We want the formation energy of GaInP2 (Cm) to come to −0.415 eV/atom, within 0.010 eV/atom, by changing the share of In replaced by Al. Calculations with PBEsol in ABINIT 10.8.3 show when it does. Keep in mind that runs can be done at 0, 33.3, 66.7 and 100 % and nowhere in between.

Start with 33.3 %: the result is −0.345 eV/atom.
The result lies above the target. A second run at 66.7 % shows which way to go: it gives −0.418 eV/atom.
This is within the tolerance, so the search stops here.
For exactly −0.415 eV/atom, interpolation between the runs gives about 65.3 %.